### A target minimum direct gap among films with (100) faces

This search looks for a minimum direct gap of 2.80 eV, within 0.10 eV, among 12 films with (100) faces. Each candidate is calculated in turn with PBE in VASP 6.6.1.

The following table lists the mean nearest-neighbour distance of every candidate from earlier calculations.

| candidate | crystal structure | film | mean nearest-neighbour distance (Å) |
|---|---|---|---|
| Na2TeO3(100) | Pma2 | 5.3 Å | 2.105 |
| In5As4P(100) | I-4m2 | 6.5 Å | 2.641 |
| Cd2Sn3O8(100) | C2/m | 10.6 Å | 2.100 |
| ZrO2(100) | P4_2/nmc | 7.2 Å | 2.025 |
| Ga2In3As4P(100) | Imm2 | 8.4 Å | 2.537 |
| LaTi2TaO8(100) | I-4m2 | 10.6 Å | 1.877 |
| CdHg4Te5(100) | I-4m2 | 9.4 Å | 2.814 |
| Na2BiSbO4(100) | C2 | 14.7 Å | 2.130 |
| SnO2(100) | Pbcn | 4.8 Å | 2.002 |
| Li2CN2(100) | I4/mmm | 3.7 Å | 1.536 |
| CaMg2Sn2S5(100) | I4/mmm | 8.0 Å | 2.591 |
| Ga5Sb2As2P(100) | Imm2 | 6.3 Å | 2.484 |

Among films with (100) faces, those with a larger mean nearest-neighbour distance mostly have a smaller minimum direct gap, according to earlier results. The search uses this trend.

Our first candidate, Cd2Sn3O8(100), yields 1.51 eV. The value lies below the target, so we move to a smaller mean nearest-neighbour distance. Li2CN2(100) has 1.536 Å and gives 3.58 eV. Fitting a straight line to the last two results gives a mean nearest-neighbour distance of about 1.749 Å. Of the candidates left, LaTi2TaO8(100) lies closest with 1.877 Å. The calculation returns 2.78 eV. It matches 2.80 eV within the tolerance. The search ends after three runs.